**Strain along [0001] under uniaxial stress as a handle on the Fermi velocity of TiWN (P3m1)**

Here's a search for the strain along [0001] under uniaxial stress at which TiWN (P3m1) has a Fermi velocity of 5.11 ×10⁵ m/s (tolerance 0.02 ×10⁵ m/s). All runs are PBE, done in VASP. Keep in mind that runs are only possible at -3, -1.5, 0, +1.5 and +3 %, so the answer has to be one of those settings.

I started at 0 % and got 5.20 ×10⁵ m/s. That's too high, and from one run there's no telling which way to go, so the second run is at +3 %. It gives 4.97 ×10⁵ m/s.

Going by a straight line through the previous two points, the target should be near +1.2 %. At +1.5 %, the nearest setting on offer, the result is 5.12 ×10⁵ m/s. Good enough, as it's inside the tolerance, and the search ends there.

All of the runs mentioned so far are collected here, oldest first:

```
strain (%)  mean Fermi velocity (×10⁵ m/s)
0                                     5.20
3                                     4.97
1.5                                   5.12
```